**Searching films with (10-10) faces for a set maximum atomic spin moment**

We searched 10 films with (10-10) faces for a maximum atomic spin moment of 2.1 μB within 0.1 μB, running PBE in Quantum ESPRESSO 7.5 on one candidate at a time. From earlier calculations, the candidates had the following values of density of states near the Fermi level:

| candidate | crystal structure | film | DOS within 0.2 eV of the Fermi level (states/eV per atom) |
|---|---|---|---|
| MnBi(10-10) | NiAs type | 3.7 Å | 0.5 |
| CoRh(10-10) | R-3m | 3.8 Å | 1.6 |
| NbMnP2(10-10) | P-3m1 | 8.6 Å | 0.7 |
| Ti9Ta2(10-10) | – | 14 Å, Ta at the surface | 1.2 |
| CoIr(10-10) | NiAs type | 9.2 Å | 1.5 |
| Ni3Au(10-10) | – | 9 Å, Au at the surface | 1.6 |
| NiPd(10-10) | P-3m1 | 7.0 Å | 1.7 |
| Ni3Cu(10-10) | – | 9 Å, Cu at the surface | 1.6 |
| Co2Pd(10-10) | CdI2 type | 11.4 Å | 1.1 |
| MnTe(10-10) | NiAs type | 7.3 Å | 0.6 |

Among films with (10-10) faces, earlier results had shown that the maximum atomic spin moment was mostly smaller where the density of states near the Fermi level was higher. We used this to pick candidates. The first candidate was NbMnP2(10-10), with a maximum atomic spin moment of 2.9 μB. Since the result was too high, we chose Co2Pd(10-10), with a higher density of states near the Fermi level of 1.1 states/eV per atom. It gave 2.0 μB. This was the crystal the search had been looking for, found after two runs.